The goal is the strain along [100] under uniaxial stress that brings the transverse strain of ThGeSe (I4/mmm) to -0.301 %, with a tolerance of 0.060 %. The runs use r2SCAN in the unnamed plane-wave code. We can run calculations only at -2.4, -1.2, +1.2 and +2.4 %.

A first run at -2.4 % returns 0.665 %.

The value so far is too high. Since a crystal that is stretched in one direction usually shrinks across it, the search moves to -1.2 %, which gives 0.328 %.

A straight line through the two latest results meets the target near +1.0 %, so the next run uses +1.2 % and returns -0.308 %.

The result matches the target of -0.301 % within the tolerance, and the search stops after three runs.